The task is to find the biaxial strain in the (001) plane at which the band gap of ZrHfSn2S8 (Pm) reaches 1.608 eV, within 0.008 eV. Each run is an HSE06+D3(BJ)-ATM calculation in the unnamed plane-wave code. A prior relaxation with PBE+D3(BJ) provided the crystal structures for these calculations. The workflow accepts -2, -1, 0, +1 and +2 % as settings and no others.

A first calculation at 0 % gives 1.648 eV.
With one result too high and no direction known, the next run goes to −2 %. It gives 1.580 eV.
The linear estimate from the last two runs is about −1.2 %. The run at −1 %, the closest available setting, gives 1.607 eV.
That lies within the tolerance, which ends the search.